## A target density sought across crystals of space group Cmcm

Out of 9 crystals of space group Cmcm, the search looks for one with a density of 8.66 g/cm³ ± 0.20 g/cm³. Each candidate is calculated in turn with PET-MAD-S 1.6 in UPET. For every candidate, the mean atomic mass is available in advance, as shown here.

```
candidate  mean atomic mass (u)
Na2AgSb                    68.9
HfNi                      118.6
Li2AgSb                    60.9
K2AuAs                     87.5
CaAg                       74.0
RbPbI3                    134.7
NbCu                       78.2
TaBiO4                     75.7
K4Sb3                      74.5
```

The search draws on a tendency seen in earlier results for crystals of space group Cmcm, where those with a higher mean atomic mass mostly also have a higher density.

Calculated first, Li2AgSb has a density of 4.88 g/cm³. Since the result is below target, NbCu is chosen for its higher mean atomic mass of 78.2 u. It gives 8.76 g/cm³. NbCu gives 8.76 g/cm³, which meets the target of 8.66 g/cm³, after two runs.